### Identification of a crystal with a specified band gap among crystals of space group Cmm2

A band gap of 2.2 eV, within 0.1 eV, is the target of this search among 10 crystals of space group Cmm2. For each candidate, the band gap is obtained from a separate PBE calculation in GPAW. The geometries are those obtained from an earlier relaxation with r2SCAN.

Before the search, the mean atomic mass of each candidate is already available, as shown in the following table.

\begin{tabular}{lr}
\hline
candidate & mean atomic mass (u) \\
\hline
MgZn2CdTe2Se2 & 85.1 \\
Mg3Zn2BeCd2S8 & 43.4 \\
Be3CdTe2S2 & 57.3 \\
Zn3CdTe2S2 & 78.5 \\
TiTaNbMo3 & 101.6 \\
CdHg3Te2S2 & 129.2 \\
NbCu3Se2S2 & 63.2 \\
CdPb3Te2S2 & 131.7 \\
Mg3Be3Cd2S8 & 36.3 \\
Ba3ZrTi2O9 & 49.5 \\
\hline
\end{tabular}

The choice of candidates is guided by earlier results for crystals of space group Cmm2, in which a higher mean atomic mass mostly goes with a smaller band gap.

For Mg3Zn2BeCd2S8, the first candidate, the calculated band gap is 2.4 eV. This result is above the target, so a crystal with a higher mean atomic mass is taken next: Ba3ZrTi2O9, whose mean atomic mass is 49.5 u. It gives 2.2 eV. With this result inside the tolerance, the crystal is identified as the one sought, after two runs.